Biaxial strain in its plane as a means of setting the band gap of SnSe2 (single layer)

This study identifies, by calculation, the biaxial strain in its plane required for the band gap of SnSe2 (single layer) to equal 0.794 eV within 0.008 eV. All runs use LDA as implemented in GPAW. The settings considered here are limited to -1.2, 0, +1.2 and +2.4 %.

Starting at 0 %, we obtain 0.688 eV. This falls short of the target, and a single run does not indicate the direction of change, so a second run is performed at +2.4 %, giving 0.790 eV. This value meets the target within the tolerance, and no further calculations are required.